Which pressure gives InTlSe2 (I4/mcm) a c-axis thermal expansion coefficient at 300 K of 32 ×10⁻⁶/K, within 1 ×10⁻⁶/K? Calculations with PET-OMAD-S in UPET 0.3.1 settle this. The workflow accepts only 1.5, 3, 4.5 and 6 GPa as settings, so the answer has to come from this list.

At 4.5 GPa, the first calculation yields 7 ×10⁻⁶/K. This is too low, and one run does not show which way to go, so we try 1.5 GPa next. It gives 32 ×10⁻⁶/K. With this result inside the tolerance, the search is complete.